For Sn2TeS (single layer), which biaxial strain in its plane gives a minimum direct gap of 0.787 eV? Within 0.010 eV is close enough. Calculations with PBE in VASP 6.6.1 will tell. Runs are only possible at 0, +1, +2 and +4 %.

A first calculation at 0 % gives 0.673 eV. The first setting was the outermost one available. Its value was too low. So the remaining choices all lie on one side. We try +2 % next and obtain 0.780 eV. That lies within the tolerance. The search is complete after two runs.